# Setting the mean nearest-neighbour distance of K3AuO (Pm-3m) by adjustment of the pressure

For K3AuO (Pm-3m), the aim is a mean nearest-neighbour distance of 2.760 Å, within 0.007 Å, and the quantity to be varied is the pressure. The calculations were carried out at the PBEsol level in VASP. Calculations are, however, available only at 0, 1.5, 3 and 4.5 GPa, so the answer must be drawn from these settings alone.

The calculation at 0 GPa returns 2.818 Å.
1.5 GPa is the setting taken next. The reasoning is straightforward: the value is at present too high, and pressure usually brings the atoms closer together. At 1.5 GPa the calculation gives 2.761 Å.
With the target met to within the tolerance, nothing further is required.